Screening crystals of space group P3m1 that contain oxygen for a target minimum direct gap

Goal: among 13 crystals of space group P3m1 that contain oxygen, find one with a minimum direct gap of 5.15 eV within 0.20 eV. The minimum direct gap is computed with AM05 in SIESTA for one candidate after another.

Earlier calculations give the formation energy for each candidate, as follows.

| candidate | formation energy (eV/atom) |
|---|---|
| ZnBeO2 | -1.99 |
| La5AlO9 | -3.19 |
| MgCdO2 | -1.75 |
| Zn3CdO4 | -1.40 |
| Mg4SiGeO8 | -2.51 |
| Si3SnO8 | -2.21 |
| Si3GeO8 | -2.34 |
| Zn4SiGeO8 | -1.69 |
| TiSi3O8 | -2.78 |
| ZrSi3O8 | -2.80 |
| Cd4SiGeO8 | -1.52 |
| Si3CO8 | -2.12 |
| BeCdO2 | -1.60 |

Earlier results for crystals of space group P3m1 that contain oxygen show that those with a higher formation energy mostly have a smaller minimum direct gap. This relation guides the choice among the candidates. For Si3GeO8, the first candidate, I get 4.60 eV. That is too low, so the next candidate should have a lower formation energy. I chose Mg4SiGeO8, whose formation energy is -2.51 eV/atom. It gives 3.74 eV. Contrary to the rule, Mg4SiGeO8 ends up further from the target. Formation energy does not decide everything, and the search goes on. Since the result is below the target, I picked a crystal with a lower formation energy: ZrSi3O8, at -2.80 eV/atom. It gives 5.09 eV. The result meets the target value 5.15 eV, so this is the crystal I was looking for.